We have 11 crystals of space group P6_3/mmc that contain titanium. We want one with a formation energy of 0.38 eV/atom, give or take 0.05 eV/atom. Each candidate is calculated in turn, using PET-OMat-S in UPET 0.3.1.

Each candidate's mean nearest-neighbour distance is known from earlier calculations. The table lists them.

```
candidate,mean nearest-neighbour distance (Å)
Ti2SnC,2.349
TiCo2,2.461
Ti3SiC2,2.212
LiTi2,2.660
Ti3SnC2,2.263
TiIn3C3,2.273
TiAlAg,2.688
Ti3GeC2,2.223
Ti2TaCrC2,2.242
TiNb2C,2.401
Ti3CrC2,2.219
```

Among crystals of space group P6_3/mmc that contain titanium, a larger mean nearest-neighbour distance mostly goes with a higher formation energy. This guides our choice. Our first calculation is for Ti3SnC2. It gives -0.83 eV/atom. Since the value is too low, a crystal with a larger mean nearest-neighbour distance is chosen next. This is LiTi2, with 2.660 Å, and it gives 0.36 eV/atom. We have found the crystal we were looking for. The search is over.